Which pressure gives BaTiO3 (cubic perovskite) a mean nearest-neighbour distance of 2.099 Å, within 0.002 Å? Each run is an LDA calculation in Quantum ESPRESSO. Runs are limited to 0, 4, 8, 12 and 16 GPa.

At 0 GPa the calculation gives 2.136 Å. So far the result is too high. Because pressure usually brings the atoms closer together, the search moves to 4 GPa. The result there is 2.122 Å. A straight line through the last two runs reaches the target at about 10.6 GPa. Nearest available setting: 12 GPa, giving 2.098 Å. This meets the target within the tolerance, and no further runs are needed.